I want the band gap of BaS2 (C2/c) to come to 1.895 eV, within 0.020 eV, and I search for the share of S replaced by Se that achieves this with HSE06@PBE calculations in GPAW 26.7.0. All calculations start from structures relaxed with another method, PBEsol. You can choose among 0, 25, 50, 75 and 100 %, since these are the settings at which runs can be done.

At 100 %, the first result is 1.347 eV.
My first run already used a setting at one end of the range, and its value came out too low. That leaves only settings on one side, so I try 75 % next. It gives 1.407 eV.
I moved in the right direction but fell short, so the next run is at 50 %, further on. It gives 1.897 eV.
Close enough: the search finishes here, after three runs in total.